### The in-plane stress of ZrHfTi2Mo2N6 (Pm) as a function of the biaxial strain in the (001) plane

In this section I look for the biaxial strain in the (001) plane that brings the in-plane stress of ZrHfTi2Mo2N6 (Pm) to -4.59 GPa, within 0.90 GPa, with calculations done in VASP at the r2SCAN level. Only the settings -2, -1, +1 and +2 % were available for the runs.

At +2 %, the first calculation gives 8.76 GPa. Physics gives a clear hint here: more stretching needs more tensile stress. With the value too high, the next setting to try was -1 %, and it produced -4.68 GPa. This is close enough to the target of -4.59 GPa, so the search ended after two runs. By interpolating between the runs, exactly -4.59 GPa would correspond to a setting of about -0.98 %.